At which strain along [0001] under uniaxial stress does the volume per atom of LiNbO3 (R3c) reach 10.85 Å³, within 0.01 Å³? This is answered with PBE calculations in VASP 6.6.1. The available settings are -1.2, 0, +1.2 and +2.4 %. Runs at other values are not possible.

At 0 % the result is 10.87 Å³.

The value so far is too high. Since stretching a crystal usually gives it more volume, the next setting should lie on the side that corrects this, so the next run uses -1.2 %. It gives 10.80 Å³. Since -1.2 % and 0 % are adjacent settings and the target 10.85 Å³ lies between their results, the search cannot go further. Neither result is within the tolerance. The closer is 0 %, giving 10.87 Å³. A linear estimate between the two places the target at roughly -0.3 %.